The task is to find the pressure at which HfTiO4 (Pmmn) has a change in volume per atom of -4.86 %. A deviation of 0.30 % is allowed. Each run is a calculation with PET-MAD-S 1.6, done in UPET. Only the following settings can be computed: 5, 10, 15 and 20 GPa.

The first setting is 5 GPa. The value there is -2.68 %. The first run used a setting at one end of the range, and its value is too high. Only settings on one side remain. The next run uses 15 GPa. It gives -6.88 %. A linear estimate from the last two runs gives about 10.2 GPa. The nearest available setting is 10 GPa. There we get -4.92 %. This value is close enough to the target of -4.86 %. The search stops here.